The question was which of 13 crystals of space group Fd-3m had a mean nearest-neighbour distance of 2.052 Å, within 0.020 Å. We calculated the mean nearest-neighbour distance one candidate at a time, with PET-OMAD-S in UPET 0.3.1. Each candidate came with a known mean atomic mass, shown below.

| candidate | mean atomic mass (u) |
|---|---|
| Ti2Ge | 56 |
| La2Pt2O7 | 71 |
| Zr3N4 | 47 |
| LiGa | 38 |
| Si3N4 | 20 |
| Cd2Sb2O7 | 53 |
| Ge3As4 | 74 |
| NbW | 138 |
| Ir | 192 |
| CsOs2O6 | 68 |
| HfS2 | 81 |
| KAlO2 | 25 |
| RbW2O6 | 61 |

Earlier results for crystals of space group Fd-3m showed a pattern. Those with a higher mean atomic mass mostly had a larger mean nearest-neighbour distance. This guided the choice.

RbW2O6 was calculated first. The mean nearest-neighbour distance was 2.075 Å. Above the target. A crystal with a lower mean atomic mass was needed. We took Cd2Sb2O7 (53 u), which gave 2.052 Å. This was the crystal we were looking for. The search stopped.